We search 10 crystals of space group C2/m for a formation energy of -2.03 eV/atom, within 0.08 eV/atom. Each candidate needs its own calculation. These use MACE-MPA-0 in MACE.

For each candidate, the mean nearest-neighbour distance is already known from previous calculations. The table collects them.

```
candidate   mean nearest-neighbour distance (Å)
Ni2Pt                                     2.516
Al2O3                                     1.804
CoNiRu2Si8                                2.329
BaBiO3                                    2.299
TiNbRe2                                   2.692
TiRuSb2O6                                 2.017
NaAl3Ag2O6                                2.088
NiRuMo                                    2.552
NaScSn2O6                                 2.042
NbW2Mo3                                   2.744
```

For crystals of space group C2/m, earlier results link two properties. A larger mean nearest-neighbour distance mostly comes with a higher formation energy. We pick candidates with this in mind. We start with NbW2Mo3. The result is -0.06 eV/atom. This is too high. So we pick a crystal with a smaller mean nearest-neighbour distance: BaBiO3, with 2.299 Å. It gives -1.98 eV/atom. The tolerance is met. We have found the crystal we were looking for.